### Locating a chosen density within crystals of space group F-43m

Which of 10 crystals of space group F-43m has a density of 5.673 g/cm³, within 0.300 g/cm³? To answer this, I calculated the density of one candidate after another with r2SCAN+rVV10 in the unnamed plane-wave code.

Each candidate's mean atomic mass is known in advance, as shown in the table below.

```json
[
  {"candidate": "Na4WMoO8", "mean atomic mass (u)": 35.70},
  {"candidate": "TiAlCuIr", "mean atomic mass (u)": 82.65},
  {"candidate": "TiZn4SiO8", "mean atomic mass (u)": 33.25},
  {"candidate": "TiGeO4", "mean atomic mass (u)": 30.75},
  {"candidate": "HfNi5", "mean atomic mass (u)": 78.66},
  {"candidate": "SrCaZrSnO6", "mean atomic mass (u)": 43.36},
  {"candidate": "TiNi5", "mean atomic mass (u)": 56.89},
  {"candidate": "GeSn14C", "mean atomic mass (u)": 109.16},
  {"candidate": "HgSO4", "mean atomic mass (u)": 49.44},
  {"candidate": "ZrNi5", "mean atomic mass (u)": 64.11}
]
```

Among crystals of space group F-43m, a higher mean atomic mass has mostly gone with a higher density in earlier results, and I chose candidates accordingly.

The density of ZrNi5, the first candidate, is 8.839 g/cm³. Since the result exceeds the target, the next candidate has a lower mean atomic mass. I took TiZn4SiO8 (33.25 u) and obtained 5.456 g/cm³. That is within the tolerance of the target, and I stopped the search at this crystal.